# The band gap of crystals of three elements and the search for a target value

The search is among 8 crystals of three elements. The target is a band gap of 0.6 eV, within 0.1 eV. Calculations are made singly, with PBEsol+D3(BJ) in SIESTA.

Earlier calculations give the following values of mean nearest-neighbour distance for the candidates.

| candidate | mean nearest-neighbour distance (Å) |
|---|---|
| Al3Sb2As (I-4m2) | 2.57 |
| LuOF (R-3m) | 2.25 |
| Hg2TeS (P6_3mc) | 2.59 |
| Cd2HgS3 (P3m1) | 2.51 |
| Si3Sn3N8 (Pm) | 1.83 |
| GaAlN2 (R3m) | 1.90 |
| Ca4Bi2S (I4/mmm) | 2.77 |
| ZnSnO3 (R32) | 2.03 |

Among crystals of three elements, a larger mean nearest-neighbour distance has mostly been found together with a smaller band gap. The choice of candidates is guided by this.

The first choice is ZnSnO3, with a result of 1.0 eV. Too high a value is found. Next comes LuOF, whose mean nearest-neighbour distance is larger, at 2.25 Å. The result is 5.1 eV. The result for LuOF moved away from the target. This goes against the rule of thumb. So the mean nearest-neighbour distance is not all that counts. The search is continued. Since the value exceeds the target, the next candidate should have a larger mean nearest-neighbour distance. This is Ca4Bi2S, at 2.77 Å, which yields 0.6 eV. This crystal is accordingly the one looked for, and no further crystals are examined.